Using r2SCAN in the unnamed code, we look for the biaxial strain in the plane normal to [001] at which InSb (wurtzite) has a volume per atom of 34.18 Å³, give or take 0.10 Å³. Runs are limited to -4.51, -4.22, -4.2, -2.14 and 0 %, and no other setting can be chosen.

We start at 0 % and obtain 35.24 Å³. The current value is too high. Since stretching a crystal usually gives it more volume, the next setting has to lie on the side that corrects this, which is -4.2 %. It gives 33.09 Å³. Drawing a straight line through the last two results, we expect the target near -2.071 %. We run the closest available setting, -2.14 %, and get 34.13 Å³. That is close enough to 34.18 Å³ to fall within the tolerance, and the search stops after three runs.